**Exercise: choosing from crystals that contain cerium by formation energy**

The target was a formation energy of -2.6044 eV/atom, with a tolerance of 0.1000 eV/atom, and the candidates were 10 crystals that contain cerium. Each run used PBE in VASP 6.6.1 and covered a single candidate. The table below lists the mean nearest-neighbour distance of each candidate, taken from earlier calculations.

```
candidate	structure	mean nearest-neighbour distance (Å)
Ce3Al	P6_3/mmc	3.03
LaCeH6	R-3m	2.36
CeAsO	P4/nmm	2.37
CeAsP	P4/nmm	2.84
CaCeZr2O7	Imma	2.14
CeYZn2Cu2P4	Pc	2.48
CeYCu4Si2Ge2	P4mm	2.54
Ce2ZrCoO6	Fm-3m	2.12
CeFeIrP2	I-4m2	2.46
Ce3TiO8	P4/mmm	2.29
```

The choice was guided by earlier results for crystals that contain cerium: among them, a larger mean nearest-neighbour distance mostly came with a higher formation energy.

Starting with CeFeIrP2, we found a formation energy of -0.9432 eV/atom. The last value exceeded the target, so Ce2ZrCoO6, with its smaller mean nearest-neighbour distance of 2.12 Å, was calculated next, giving -2.6233 eV/atom. This crystal met the target within the tolerance, and the search ended after two runs.